Target: an effective hole mass of 3.92 mₑ, within 0.10 mₑ. Candidates: 8 crystals of space group C2/m. Method: LDA in VASP 6.6.1, one crystal per run.

From earlier calculations, the minimum direct gap of each candidate is already known:

| candidate | minimum direct gap (eV) |
|---|---|
| La2AlBiO6 | 2.9 |
| Si3GeO8 | 4.1 |
| Sc3GaIn2N6 | 0.8 |
| SiGeSn2O8 | 1.7 |
| Al2O3 | 5.1 |
| TiO2 | 3.0 |
| Li3Hg2SbO6 | 1.0 |
| ScAlN2 | 1.6 |

For crystals of space group C2/m, previous results indicate that the effective hole mass mostly rises with the minimum direct gap: a larger minimum direct gap tends to mean a larger effective hole mass. The choice of candidate follows this trend.

Starting with Si3GeO8, we obtain 1.23 mₑ. The result falls short, so we pick Al2O3, with a larger minimum direct gap of 5.1 eV. Its result is 3.92 mₑ. This crystal meets the target of 3.92 mₑ within the tolerance, so it is the one we were looking for, found after two runs.